# Finding a target mean nearest-neighbour distance among crystals of two elements

Among 13 crystals of two elements, I searched for a mean nearest-neighbour distance of 2.7121 Å within 0.0400 Å, running PBE in GPAW for one candidate at a time. Candidates with their known mean atomic mass:

| candidate | structure | mean atomic mass (u) |
|---|---|---|
| Al5Ni | P4/mmm | 32 |
| Mo2S3 | P2_1/m | 58 |
| CuAu3 | Cu3Au type | 164 |
| Ti3Mn | Cmmm | 50 |
| Cs2Se | P6_3/mmc | 115 |
| InBi | zinc blende | 162 |
| TaV | R-3m | 116 |
| AlTl3 | P-6m2 | 160 |
| Co3N | P6_322 | 48 |
| ScAl2 | cubic Laves | 33 |
| RuMo | WC type | 99 |
| TlI | Cmcm | 166 |
| Nb3Sb | Pm-3n | 100 |

In crystals of two elements, the mean atomic mass and mean nearest-neighbour distance have mostly moved together in earlier results: a higher mean atomic mass, a larger mean nearest-neighbour distance. That is used to pick the next candidate. I started with InBi. Result: 2.9575 Å. Since the value is too high, a lower mean atomic mass is needed. TaV, with 116 u, gives 2.8202 Å. Above target, so the next candidate has a lower mean atomic mass: Nb3Sb at 100 u. It gives 2.7203 Å. This crystal meets the target within the tolerance. Total: three runs.